## Finding the pressure that gives Al12NiAgRh2 (I4/mmm) the lattice parameter a we want

We want to find the pressure at which Al12NiAgRh2 (I4/mmm) has a lattice parameter a of 3.929 Å, give or take 0.004 Å. To get there, we run PBEsol in the unnamed plane-wave code. The runs are limited to 0, 2, 4, 6 and 8 GPa, with nothing in between.

Our first run is at 0 GPa, and it comes out at 3.995 Å. So far the result is too high. The physics helps here: pressure usually shortens the lattice parameters. Following that, we pick 2 GPa, which comes out at 3.972 Å. From a straight line through the last two runs, the target should be around 5.7 GPa. We run at 6 GPa, the nearest available setting, and get 3.931 Å. That's within the tolerance of the target, so we can stop here.